Sought here is the strain along [010] under uniaxial stress that gives FeTe2 (Pnnm) a volume per atom of 20.10 Å³ within 0.03 Å³. The values come from PBEsol in VASP. Runs are possible only at -2, -1, 0, +1 and +2 %.

A first calculation at 0 % returns 20.37 Å³. Next is -1 %, chosen because stretching a crystal usually gives it more volume and the value so far is too high. It gives 20.23 Å³. From the last two results, a straight line suggests roughly -1.9 %. The nearest choice is -2 %, which gives 20.10 Å³. The target of 20.10 Å³ is met within the tolerance, and the search is complete after three runs.

Below, the runs appear in the sequence in which they were carried out.

```
strain (%)  volume per atom (Å³)
0                          20.37
-1                         20.23
-2                         20.10
```